For In2Au (antifluorite), we search for the share of In replaced by Pd that gives a density of 11.373 g/cm³, with a tolerance of 0.100 g/cm³. The calculations use PBEsol in the unnamed code. Runs can only be done at the following settings: 0, 12.5, 50, 87.5 and 100 %.

Starting at 100 %, we obtain 12.233 g/cm³. The first run, at the outermost setting, gave a value that is too high. With that, the search can only move in one direction. Next comes 87.5 %, with a result of 12.069 g/cm³. A straight line through the last two runs reaches the target at about 34 %. The nearest setting available is 50 %, which gives 11.387 g/cm³. The result lies within the tolerance, which completes the search.